Solving for biaxial strain in the (0001) plane: the effective electron mass of ZrNCl (R-3m)

Which biaxial strain in the (0001) plane yields an effective electron mass of 0.73 mₑ (within 0.01 mₑ) for ZrNCl (R-3m)? We answer with r2SCAN calculations in VASP 6.6.1. A relaxation with r2SCAN+D3(BJ) provides the crystal structures used here. Only -4.5, -3, -1.5 and 0 % are available as settings for the runs.

The search begins at -4.5 %, which gives 0.70 mₑ. The run at the extreme setting returns a value below the target. This leaves settings on one side only, and the next candidate there is -1.5 %. It yields 0.77 mₑ. Through the last two results, a straight line hits the target near -3.2 %. At -3 %, the nearest setting we can use, we get 0.74 mₑ. The result meets the target 0.73 mₑ within the tolerance, and we stop here after three runs.